Candidates come from a set of 12 crystals that contain nitrogen, and PBEsol calculations in VASP give the electronic permittivity of each in turn until one reaches 8.86, within 0.10.

The following table lists the band gap for each candidate, taken from earlier calculations.

\begin{tabular}{lrr}
\hline
candidate & structure & band gap (eV) \\
\hline
YAl2InN4 & P2/m & 1.393 \\
LuScIn2N4 & P2/m & 1.657 \\
GaBAsN & Cm & 0.956 \\
ScB3N4 & P3m1 & 1.460 \\
Hf2SN2 & P6\_3/mmc & 0.804 \\
Li9P2N & R-3m & 0.938 \\
Sc2Al3InN6 & P-3m1 & 1.123 \\
CuCSN & P6\_3mc & 1.893 \\
Sc2Al3InN6 & P31m & 2.617 \\
SiGeSnN4 & Cc & 1.553 \\
ScAl2InN4 & R3m & 1.502 \\
Si5CN8 & F-43m & 1.960 \\
\hline
\end{tabular}

Earlier results for crystals that contain nitrogen show that those with a larger band gap mostly have a lower electronic permittivity. This guides the choice of the next candidate.

We start with SiGeSnN4, which gives 5.89.

Since the value is too low, the next choice is Hf2SN2, with a smaller band gap of 0.804 eV. The calculation returns 8.88.

That identifies the crystal in question, which ends the search after two runs.